For Si2GeN4 (Pm), the question is which biaxial strain in the (010) plane brings the volume per atom to 10.881 Å³, within 0.020 Å³. Runs with PBE in VASP settle it. Only a discrete set of settings can be examined here, namely -2.25, -1.5, -0.75 and 0 %.

We begin at 0 % and obtain 11.269 Å³. The value so far is too high. Since stretching a crystal usually gives it more volume, the next setting lies on the side that corrects this, and it is −1.5 %. It gives 11.006 Å³. A straight line through the last two points meets the target at about −2.21 %. The nearest available setting, −2.25 %, yields 10.879 Å³. This is close enough to the target, and no further run is needed.

Taken together, the runs just described form the sequence shown in the table below.

```json
[
  {"strain (%)": 0, "volume per atom (Å³)": 11.269},
  {"strain (%)": -1.5, "volume per atom (Å³)": 11.006},
  {"strain (%)": -2.25, "volume per atom (Å³)": 10.879}
]
```